The goal is to find the pressure at which the lattice parameter a for VAl3 (I4/mmm) comes to 3.65 Å, within 0.01 Å. I ran PET-MAD-S 1.6 calculations in UPET at several settings. The calculations can only be done at 0, 3, 6 and 12 GPa. Any answer has to come from that set.

At 0 GPa, the first calculation comes out at 3.75 Å.

The current value is too high, and pressure usually shortens the lattice parameters. That makes 3 GPa the sensible next step. It gave 3.72 Å.

Drawing a straight line through the last two results puts the target at roughly 10.0 GPa. The closest available setting, 12 GPa, gives 3.65 Å.

That sits within the tolerance of the target, so no further runs are needed. Total: three runs.